Using Quantum ESPRESSO at the PBEsol level, we search for the strain along [0001] under uniaxial stress at which ScAlInN3 (P3m1) attains a Debye temperature of 687.0 K, to within 1.0 K. The settings considered here are limited to 0, +1, +2 and +3 %.

The first calculation, at 0 %, gives 695.8 K.

With the extreme setting yielding an excessive value in the first run, the remaining candidates all lie on a single side. The subsequent calculation at +1 % returns 687.4 K.

Agreement with 687.0 K is thus achieved within the tolerance, concluding the search after two runs.